# Screening point defects in crystals that contain oxygen for a target change in volume per atom

We search 11 point defects in crystals that contain oxygen for a change in volume per atom of 3.323 %, allowing a deviation of 0.200 %. The calculations, one candidate at a time, use HSE06 in the unnamed plane-wave code. From earlier calculations we know the distance to the site's neighbours of each candidate, and these values are collected in the table that follows.

| candidate | crystal structure | defect | mean distance to neighbours (Å) |
|---|---|---|---|
| LiNbO3 | R3c | As-doped, cell of 40 atoms | 1.869 |
| Sr3Al2O6 | I4/mmm | S-doped, cell of 44 atoms | 2.218 |
| ZnO | rock salt | Se-doped, cell of 54 atoms | 2.367 |
| Ni2SiO4 | spinel | As-doped, cell of 56 atoms | 1.836 |
| In2Ge2O7 | C2/m | Si-doped, cell of 33 atoms | 1.636 |
| GeO2 | P4_2/mnm | Ta-doped, cell of 48 atoms | 1.982 |
| InGaZnO4 | R3m | Mn-doped, cell of 28 atoms | 2.055 |
| Zr4O | R-3 | C-doped, cell of 30 atoms | 2.260 |
| SnO2 | rutile | 6.25% Pd | 1.998 |
| Nb2O5 | C2/c | Sc-doped, cell of 28 atoms | 2.095 |
| CuScO2 | P6_3/mmc | Y-doped, cell of 32 atoms | 2.229 |

We can guide the search with a trend seen in earlier results for point defects in crystals that contain oxygen: where the distance to the site's neighbours is larger, the change in volume per atom is mostly larger as well.

Our first choice is Ta-doped GeO2. Its change in volume per atom is 2.454 %. The result lies below the target. Following the rule of thumb, we pick a crystal whose distance to the site's neighbours is larger, namely Mn-doped InGaZnO4 (2.055 Å), and obtain 0.851 %. The rule of thumb fails for Mn-doped InGaZnO4, whose result lies further from the target than before. The distance to the site's neighbours alone does not settle the matter, and we carry on. Since we are below the target, the next candidate should have a larger distance to the site's neighbours. We choose C-doped Zr4O, whose distance to the site's neighbours is 2.260 Å, and get 0.826 %. Against our expectation, the result for C-doped Zr4O moved away from the target, a reminder that the distance to the site's neighbours is only a rough guide. The search continues. Since we are below the target, the next candidate should have a larger distance to the site's neighbours. We choose Se-doped ZnO, whose distance to the site's neighbours is 2.367 Å, and get 3.421 %. That makes this crystal the one sought, and no further candidates need to be checked.